The aim is to find the biaxial strain in its plane that brings the mean nearest-neighbour distance of Sn4Se3S5 (single layer) to 2.6269 Å, within 0.0020 Å. Each run is a PET-OMAD-S calculation in UPET 0.3.1. For reference, the available settings are 0, +1.2, +2.4 and +4.8 %, and no others.

Starting at 0 %, the calculation gives 2.6035 Å.

A value that is too low calls for a change of setting, and stretching a crystal usually moves its atoms apart. The next choice is +2.4 %, with a result of 2.6272 Å. The result meets the target within the tolerance, which ends the search after two runs.